## Biaxial strain in the (110) plane as a means of adjusting the volume per atom of BaSrTi2O6 (Fm-3m)

Calculations with LDA in GPAW 26.7.0 were used to find the biaxial strain in the (110) plane at which BaSrTi2O6 (Fm-3m) has a volume per atom of 11.70 Å³, within 0.04 Å³. Calculations are available only at -2.4, -1.2, 0, +1.2 and +2.4 %.

We started at +2.4 % and obtained 12.32 Å³.
So far the result is too high. It is known that stretching a crystal usually gives it more volume. The search therefore moves to +1.2 %. There the value is 12.12 Å³.
From the last two runs, a linear estimate puts the target at about -1.3 %. The run at the nearest setting, -1.2 %, yielded 11.72 Å³.
With 11.72 Å³ at -1.2 %, the target was reached.